**Ni2PI (Cm): finding the biaxial strain in the (001) plane that gives the wanted density**

For Ni2PI (Cm), which biaxial strain in the (001) plane gives a density of 6.10 g/cm³? A result within 0.01 g/cm³ counts. We find out with PBE in VASP. Pick from 0, +1.2, +2.4 and +3.6 %. Those are the only settings we can run.

The first try is at 0 %, and it gives 6.25 g/cm³.

The last value was too high. Since stretching a crystal usually lowers its density, the right move is toward +1.2 %. The result there is 6.18 g/cm³.

The linear estimate from the last two runs is about +2.6 %. The nearest setting is +2.4 %. There we get 6.10 g/cm³.

Good, that is within the tolerance. No more runs are needed.